The aim was to find the pressure at which the lattice parameter a of Ga3InTe2Se2 (P3m1) reached 3.867 Å, within 0.004 Å. Each run was an LDA calculation in CP2K 2026.2. No runs were possible at settings other than 0, 1, 2 and 4 GPa.

The first calculation was done at 0 GPa and gave 3.954 Å. The value so far was too high. Since pressure usually shortens the lattice parameters, the next run used 2 GPa, which gave 3.908 Å. The straight line through the two latest points met the target at about 3.8 GPa. At 4 GPa, the nearest available setting, the result was 3.865 Å. Since this lay within the tolerance, the search was complete.

The table below gives the full list of runs described above, ordered as they were made.

| pressure (GPa) | a (Å) |
|---|---|
| 0 | 3.954 |
| 2 | 3.908 |
| 4 | 3.865 |